### Finding the pressure that gives La2TiPbO6 (R-3) a chosen mean nearest-neighbour distance

We want to know at which pressure the mean nearest-neighbour distance of La2TiPbO6 (R-3) reaches 2.116 Å, within 0.001 Å. We answer this with PBE calculations in VASP. Runs are available at 0, 1.5, 3 and 4.5 GPa and at no other settings.

Starting at 0 GPa, we get a result of 2.125 Å. The value obtained so far is too high. Since pressure usually brings the atoms closer together, the next run uses 1.5 GPa, which gives 2.116 Å. With this result inside the tolerance, we stop after two runs.